The aim of this search is to find which of 13 point defects in crystals that contain tungsten has a substitution energy of 0.90 eV, within 0.20 eV. The substitution energy is calculated with PBEsol in VASP 6.6.1 for one candidate at a time.

Earlier calculations provide the change in volume per atom of each candidate, and the table below summarises them.

\begin{tabular}{lrrr}
\hline
candidate & crystal structure & defect & change in volume (\%) \\
\hline
Nb2W3C2N3 & P3m1 & P-doped, cell of 40 atoms & 1.994 \\
ReW2O9 & Cmmm & Nb-doped, cell of 24 atoms & 1.189 \\
Ta2W2Mo & R3m & Ag-doped, cell of 35 atoms & 0.398 \\
WN & P6\_3mc & V-doped, cell of 32 atoms & -0.907 \\
TaWMo2 & Heusler & Fe-doped, cell of 32 atoms & -0.882 \\
Ta3WMo3 & R3m & Sc-doped, −2.25\% biaxial strain in the (0001) plane, cell of 28 atoms & 0.280 \\
WSiC2 & P3m1 & B-doped, cell of 32 atoms & 1.062 \\
TaWN2 & Pmm2 & Cl-doped, cell of 32 atoms & 2.754 \\
NbW2 & cubic Laves & Hf-doped, cell of 24 atoms & 0.523 \\
WMoC2 & Pmm2 & N-doped, cell of 32 atoms & -0.232 \\
WSi2 & I4/mmm & Mo-doped, −1.2\% biaxial strain in the (001) plane, cell of 27 atoms & 0.000 \\
WC & WC type & F-doped, −1.5\% biaxial strain in the (0001) plane, cell of 36 atoms & 0.631 \\
Ta3WN4 & P-6m2 & V-doped, cell of 32 atoms & -1.169 \\
\hline
\end{tabular}

Earlier results suggest a useful rule for point defects in crystals that contain tungsten: where the change in volume per atom is larger, the substitution energy is mostly higher as well. The search followed this rule in choosing candidates.

The search begins with V-doped Ta3WN4, for which the calculation gives -0.02 eV. With the result too low, Fe-doped TaWMo2 is chosen next for its larger change in volume per atom of -0.882 %. It gives 0.51 eV. This is too low, so a crystal with a larger change in volume per atom is tried next: N-doped WMoC2, whose change in volume per atom is -0.232 %. It gives -1.41 eV. With N-doped WMoC2, the result moved in the direction opposite to the one suggested by the change in volume per atom. The rule of thumb is thus only approximate, and the search proceeds. With the result too low, Nb-doped ReW2O9 is chosen next for its larger change in volume per atom of 1.189 %. It gives -1.22 eV. Since the result lies below the target, the next candidate should have a larger change in volume per atom. This is P-doped Nb2W3C2N3, with 1.994 %, and its calculation gives 1.03 eV. This crystal is therefore the one that was sought, found after five runs.